For RbNaHI (P4mm), the strain along [001] under uniaxial stress is sought at which the mean nearest-neighbour distance equals 2.6860 Å to within 0.0006 Å. The calculations employ PBE and were run in VASP 6.6.1. Calculations can be carried out only at the following settings: -1, 0, +1 and +2 %.

The initial run was made at 0 % and produced 2.6849 Å.

Because stretching a crystal usually moves its atoms apart, a value that is too low indicates which side of the range to pursue. The run at +1 % was chosen on that basis and yields 2.6880 Å.

Although the target of 2.6860 Å lies between the results of the neighbouring settings 0 % and +1 %, neither result is within the tolerance, and the search concludes here. The closest is 0 %, with 2.6849 Å. A linear estimate between the two results puts the target near +0.4 %.